This record covers a search among 12 films with (11-20) faces for an ionisation energy of 4.898 eV within 0.060 eV. The ionisation energy of each candidate was calculated individually, using PBE+D3 in GPAW. The structures were not relaxed in these runs. They had been relaxed earlier with PBE. The table below records the band gap of each candidate, as obtained in earlier calculations.

```
candidate         crystal structure                    film  band gap (eV)
MgZnCdTe3(11-20)               P3m1                   6.8 Å          1.816
LiCuCl2(11-20)                 P3m1                   3.9 Å          2.499
Sr2IBrCl2(11-20)                R3m                   7.2 Å          3.662
Ga2AsP(11-20)                     –  8 Å, As at the surface          1.658
ZnS(11-20)                 wurtzite                   5.8 Å          2.760
GePb3C2(11-20)                 P3m1                   4.0 Å          0.470
GaP(11-20)                        –   8 Å, P at the surface          1.816
Zn2TeSe(11-20)                 P3m1                   8.4 Å          1.852
Mg2AsI(11-20)                   R3m                  11.2 Å          1.216
AlInSbP(11-20)                 P3m1                   6.4 Å          0.352
AlH3(11-20)                    R-3c                   9.0 Å          1.970
CdHgTeSe(11-20)                 R3m                   4.6 Å          1.756
```

Among films with (11-20) faces, earlier data showed band gap and ionisation energy mostly rising together: a larger band gap usually meant a higher ionisation energy. Candidates were picked accordingly.

The first candidate was CdHgTeSe(11-20), with an ionisation energy of 5.299 eV. The value was above the target. Ga2AsP(11-20) followed, with a smaller band gap of 1.658 eV, and yielded 5.229 eV. Too high. The next candidate, Mg2AsI(11-20), had a smaller band gap (1.216 eV) and gave 4.990 eV. To bring the value down, a smaller band gap was needed. GePb3C2(11-20), at 0.470 eV, was calculated and returned 4.506 eV. The search ended without a match. Based on the results so far and the rule that guided the search, the wanted crystal was expected to have a band gap between 0.470 eV and 1.216 eV, but none of the untried candidates fell in that range. The closest result was that of Mg2AsI(11-20), at 4.990 eV.